## Finding the strain along [110] under uniaxial stress that gives K2SeBr6 (Fm-3m) the uniaxial stress I want

Which strain along [110] under uniaxial stress brings the uniaxial stress of K2SeBr6 (Fm-3m) to -0.18 GPa, within 0.02 GPa, can be answered with r2SCAN calculations in VASP 6.6.1, and that is what was done here. The calculations can only be done at -1, -0.5, +0.5 and +1 %, not at values in between.

A first calculation at +1 % comes out at 0.19 GPa.

At this point the result is too high. We know that more stretching needs more tensile stress, so the search moves to -0.5 %, and that run gives -0.11 GPa.

Drawing a straight line through the two most recent points puts the target near -0.85 %, so the next run is at -1 %, the closest setting available, and it yields -0.23 GPa.

Both -1 % and -0.5 % were run, and the target of -0.18 GPa sits between their results, but neither is close enough to count. Of the two, -1 % is closer at -0.23 GPa. Drawing a straight line between the two results gives an estimate of about -0.79 %.